**Finding the biaxial strain in the (0001) plane that gives Si3Ge (P3m1) the wanted in-plane stress**

At which biaxial strain in the (0001) plane does the in-plane stress of Si3Ge (P3m1) come to −5.489 GPa, within 0.500 GPa? We answer this with PBE calculations in CP2K 2026.2. Calculations are only available at the following settings: -2.4, -1.2, +1.2 and +2.4 %.

We start at +2.4 %, which gives 4.504 GPa. With the value too high at this point, the physics helps: more stretching needs more tensile stress. Following that, the next setting is +1.2 %, which gave 2.369 GPa.

Drawing a straight line through the last two results puts the target at about −3.2 %. We run at −2.4 %, the closest setting available, and get −5.415 GPa. That falls within the tolerance, which finishes the search after three runs.